We're looking among 12 crystals of space group Pm-3m that contain nitrogen for one with a density of 5.235 g/cm³, to within 0.400 g/cm³. We work through them one by one, using PBE in VASP 6.6.1.

We start from the mean atomic mass of each candidate, which is already known:

```
candidate	mean atomic mass (u)
Mo3N4	49.13
Na4Y3N	46.59
ZrTa3N4	86.26
Al4N3	21.42
Ga3N2	47.44
Ta3N4	85.55
LiW3N3	85.78
Hf3AlN4	77.31
Be6N	9.73
ZrTi3N4	36.36
ScTi3N3	32.94
Zn3N4	36.02
```

Looking at earlier results for crystals of space group Pm-3m that contain nitrogen, we see that a higher mean atomic mass usually comes with a higher density. That tells us where to look.

Starting with Mo3N4, the result is 7.681 g/cm³. The value being too high, the search turns to ScTi3N3, which has a lower mean atomic mass (32.94 u). Its calculated value is 4.790 g/cm³. The linear estimate from the last two results says mean atomic mass should be about 35.43 u. We take Zn3N4, with 36.02 u, the closest left, and get 5.591 g/cm³. So the search stops here: this crystal is the one, found after three runs.